The question: which of 14 crystals of space group Cmc2_1 has a band gap of 3.1 eV, within 0.2 eV? The band gap is calculated with LDA in SIESTA, for one candidate at a time. Structural relaxation was done first, with r2SCAN, not with the method used for the values here.

We start from the mean atomic mass, which is known for all candidates:

```
candidate,mean atomic mass (u)
Ge2N2O,37.85
Mg2AsN3,27.59
BaCoF4,45.38
Li2GeO3,22.42
NbAlO4,30.65
Mg2SbN3,35.40
Mg2PN3,20.27
Li2SnO3,30.10
Ba2YInSe5,97.03
Pd2As,95.92
B2O3,13.92
LiGe2N3,32.37
ZrHf3Si4,92.38
Al3As2N,40.80
```

We use a rule from earlier results for crystals of space group Cmc2_1. A higher mean atomic mass usually comes with a smaller band gap. This guides the choice.

The first candidate is BaCoF4. Its band gap comes out at 0.0 eV. That is too low. So we pick a crystal with a lower mean atomic mass: B2O3, whose mean atomic mass is 13.92 u. It gives 8.4 eV. Drawing a straight line through the last two results suggests a mean atomic mass of about 33.77 u. Next is LiGe2N3, which comes nearest with 32.37 u. It returns 3.1 eV. This crystal meets the target of 3.1 eV. The search is complete.